Calculations with PBEsol in GPAW 26.7.0 are used to find the strain along [100] under uniaxial stress that brings the band gap of GeSe2 (I-42d) to 1.212 eV, within 0.007 eV. Calculations can be done at -2.4, -1.6, -0.8 and 0 % and at no other setting.

The search begins at 0 %, with a result of 1.299 eV.

A value that is too high at the outermost setting leaves a single direction open. The search therefore continues with -1.6 % and obtains 1.234 eV.

A linear estimate from the last two runs puts the target at about -2.14 %. The nearest available setting, -2.4 %, gives 1.200 eV.

Since -2.4 % and -1.6 % are neighbours and their results bracket 1.212 eV without either falling within the tolerance, the search stops here. Of the two, -2.4 % is closer, at 1.200 eV, and a straight line between them meets the target at about -2.12 %.